r2SCAN calculations in the unnamed plane-wave code locate the biaxial strain in the (001) plane that gives Ca (fcc) a Fermi velocity of 4.306 ×10⁵ m/s, within 0.010 ×10⁵ m/s. The setup permits calculations at -4.5, -3, -1.5 and 0 % and at no other settings.

The first run, at 0 %, gives 4.595 ×10⁵ m/s.

The search opens at the extreme end of the range, and the result there is too high. That leaves settings on one side only. We run −1.5 % next and obtain 4.555 ×10⁵ m/s.

The last step goes the right way but not far enough, so the next run moves on to −3 %. It gives 4.467 ×10⁵ m/s.

The straight line through the two latest runs hits the target at about −5.7 %. We take −4.5 %, the nearest setting, and obtain 4.302 ×10⁵ m/s.

This is close enough to 4.306 ×10⁵ m/s to meet the tolerance, so no further runs follow.